The target is a strain normal to the plane of -0.5 % for YScInN3 (I4mm), within 0.1 %, and the setting to find is the biaxial strain in the (100) plane. The runs used r2SCAN in the unnamed code. Settings other than -2, -1, +1 and +2 % cannot be run.

Run one, at +2 %: -1.0 %. The value so far is too low. Since a crystal that is stretched in a plane usually gets thinner across it, the next run was -1 %, which gave 0.6 %. The linear estimate from the last two runs is about +1.1 %. The closest setting available is +1 %, giving -0.5 %. That is within the tolerance of the target, so the search ends here.